For Ti2Mo2CN (I-4m2), the pressure required for a lattice parameter a of 4.229 Å within 0.002 Å is located by successive PBE runs in SIESTA. Calculations are available only at the following settings: 0, 3, 6 and 12 GPa.

The search starts at 0 GPa, giving 4.252 Å. It is known that pressure usually shortens the lattice parameters. As the value so far is too high, the search moves to 6 GPa, which gives 4.230 Å. Result: 6 GPa, giving 4.230 Å (target 4.229 Å). Total: two runs.